## Search for a specific band gap on the k-point mesh among crystals of space group Cmc2_1

Which of the 13 crystals of space group Cmc2_1 has a band gap on the k-point mesh within 0.09 eV of 1.73 eV? I calculated the candidates in turn with PBE+U, using VASP. A gap below 0.1 eV counts as zero.

Earlier calculations provide the formation energy for every candidate, as shown in the following table.

```
candidate,formation energy (eV/atom)
BaInCo4O7,-1.72
NiHg2OF4,-1.56
ScVCd2O6,-2.37
Lu2YFe3O9,-2.92
TiAlFeO5,-2.89
Y3CoO6,-3.33
ScV3FeO8,-2.62
Lu3CrO6,-3.58
VCoO3F,-2.04
Cr3Ni2O8,-1.77
Lu2Mn2BiO7,-2.73
CaV3FeO8,-2.44
Gd2AgSiP,-0.80
```

For crystals of space group Cmc2_1, previous results indicate that the formation energy and the band gap on the k-point mesh tend to move in opposite directions: where the formation energy is higher, the band gap on the k-point mesh is mostly smaller. This informs the order of candidates.

1. Starting with VCoO3F, the result is 1.09 eV.
2. Since the result is below the target, I chose a crystal with a lower formation energy, namely ScV3FeO8 (−2.62 eV/atom), which gave 1.20 eV.
3. The value is too low. Moving to a lower formation energy, the next candidate was Y3CoO6, with −3.33 eV/atom, and it gave 1.72 eV.

The result agrees with 1.73 eV, which identifies this crystal as the one sought.